At which biaxial strain in the (0001) plane does the volume per atom of Al4C3 (R-3m) come to 11.098 Å³, within 0.040 Å³? Calculations with PET-OMat-S+D3(BJ) in UPET 0.3.1 are used to answer this. Calculations are available only at the following settings: -1.5, 0, +1.5 and +3 %.

The search starts at +3 %, with a result of 11.962 Å³. It is known that stretching a crystal usually gives it more volume. As the value was too high, the search moved to 0 %, and the result was 11.367 Å³. A straight line through the last two runs reaches the target at about -1.4 %. The nearest available setting is -1.5 %, which gives 11.071 Å³. This is within the tolerance, and the search was stopped after three runs.